Question: which of 11 crystals of space group Cc that contain selenium has a band gap of 0.696 eV, within 0.060 eV? We calculate the band gap one candidate at a time, using PBEsol in VASP 6.6.1.

The table below shows the formation energy for each candidate. These values come from earlier calculations.

| candidate | formation energy (eV/atom) |
|---|---|
| BaSeO | −1.72 |
| Cu2HgPbSeS3 | −0.22 |
| Na3BSe2S | −0.83 |
| Li2HgSiTeSe3 | −0.63 |
| Cd2SeS | −0.58 |
| ZnCd2Se3 | −0.59 |
| Ga2SeS2 | −0.63 |
| Sr2SeSO2 | −1.78 |
| ZrSnSe2S2 | −0.87 |
| BaTeSe | −1.25 |
| GaAgTeSe | −0.31 |

We pick candidates using earlier results for crystals of space group Cc that contain selenium. In that group, a higher formation energy mostly means a smaller band gap.

The search begins with Li2HgSiTeSe3, which gives 0.910 eV.

Above target. The next choice is Cd2SeS, with a higher formation energy of −0.58 eV/atom. Its result is 0.749 eV.

This crystal meets the target of 0.696 eV within the tolerance. We stop here, after two runs.